### Finding the strain along [100] under uniaxial stress that gives Ti4Si3Ge (P2/m) the wanted mean nearest-neighbour distance

For Ti4Si3Ge (P2/m), we search for the strain along [100] under uniaxial stress that gives a mean nearest-neighbour distance of 2.624 Å, with a tolerance of 0.001 Å. The calculations use PBE in GPAW. You can pick from -1.5, -0.75, 0, +0.75 and +1.5 %, and no other settings are possible for the runs.

We start at -0.75 % and get 2.626 Å. We are above the target and do not yet know which way to go, so we also run at -1.5 %. That gives 2.631 Å. Wrong direction. The next setting, 0 %, lies on the other side and gives 2.621 Å. Here the search runs out of settings. 2.624 Å lies between what -0.75 % and 0 % give, but both results are outside the tolerance. The nearer one comes from -0.75 %, with 2.626 Å. A straight line between the two results suggests about -0.45 % as the setting that would reach the target.

The following table gives each run mentioned so far, in the order in which it was made.

| strain (%) | mean nearest-neighbour distance (Å) |
|---|---|
| -0.75 | 2.626 |
| -1.5 | 2.631 |
| 0 | 2.621 |